I searched for the biaxial strain in the (0001) plane that gave TaMoSiC (R3m) a Fermi velocity of 4.02 ×10⁵ m/s within 0.01 ×10⁵ m/s, calculating each setting with r2SCAN in VASP 6.6.1. The set of settings open to calculation was -0.8, 0, +0.8 and +1.6 %, and nothing else.

The starting point was 0 %, and the run there gave 3.93 ×10⁵ m/s.
The value was below the target, but a single run gave no direction, so I tried +1.6 % as well. That gave 3.81 ×10⁵ m/s.
From a linear estimate based on the last two runs, the target lay at about −1.20 %. I used −0.8 %, the nearest setting available, and got 4.02 ×10⁵ m/s.
That was within the tolerance of the target, so the search stopped there.